At what pressure does CoAuAs (P-62m) reach a lattice parameter a of 7.173 Å, within 0.004 Å? Calculations with PBEsol in VASP can answer that, as follows. Runs can be set up at 0, 2.5, 5 and 7.5 GPa, but not at any setting other than these.

I started at 0 GPa, which gives 7.224 Å.
So far the result is too high, and because pressure usually shortens the lattice parameters, the search moves to 2.5 GPa. That run gives 7.196 Å.
A linear estimate based on the last two runs suggests 4.6 GPa. The closest setting is 5 GPa, and the calculation there gives 7.171 Å.
That falls within the tolerance around the target, which ends the search.